Using UPET with PET-OMat-S, I determine at which pressure the change in volume per atom of Mo3Sb7 (Im-3m) is -2.8 %, to within 0.1 %. The protocol allows runs at 1, 2, 3 and 4 GPa and at no other settings.

At 2 GPa, the first calculation yields -1.9 %. With the value above the target and only one run done, I probe at 4 GPa. The result is -3.6 %. A straight line through the last two runs reaches the target at about 3.1 GPa. The nearest available setting is 3 GPa, which gives -2.8 %. The result lies within the tolerance. I end the search after three runs.